The target is a density of 18.8 g/cm³, with a tolerance of 0.6 g/cm³, among 12 crystals of the CdI2 type. Each candidate is calculated separately with PET-OMat-S in UPET. Here is the mean atomic mass for all candidates, which was known beforehand.

| candidate | mean atomic mass (u) |
|---|---|
| PtRu2 | 132.4 |
| Ni2Cu | 60.3 |
| Al2Ni | 37.6 |
| Ir2Ru | 161.8 |
| Ag2O | 77.2 |
| MgAl2 | 26.1 |
| TaRe2 | 184.5 |
| Ni2Pd | 74.6 |
| Al2Ga | 41.2 |
| Ta2N | 125.3 |
| V2N | 38.6 |
| Hf2C | 123.0 |

For crystals of the CdI2 type, earlier results link a higher mean atomic mass to a higher density in most cases. This is used to pick the next candidate.

The search begins with Ni2Cu, which gives 9.1 g/cm³. To bring the value up, the next candidate has a higher mean atomic mass: Ir2Ru (161.8 u). The result is 18.8 g/cm³. With this result inside the tolerance, the search is complete after two runs.